Tuning the minimum direct gap of KSrCO3F (P-6m2) by biaxial strain in the (11-20) plane

We searched for the biaxial strain in the (11-20) plane that brings the minimum direct gap of KSrCO3F (P-6m2) to 6.501 eV within 0.009 eV, calculating each setting with PBE0@PBE in GPAW 26.7.0. Before the calculations, the structures were relaxed with a different method, PBE. Calculations are available only at 0, +1, +2 and +3 %, so the answer is limited to these settings.

Starting at 0 %, we obtain 6.618 eV.
With the first run at an extreme setting giving too high a value, there was only one way to go, and +2 % was run next, giving 6.506 eV.
This lies within the tolerance around the target of 6.501 eV, so the search ends after two runs.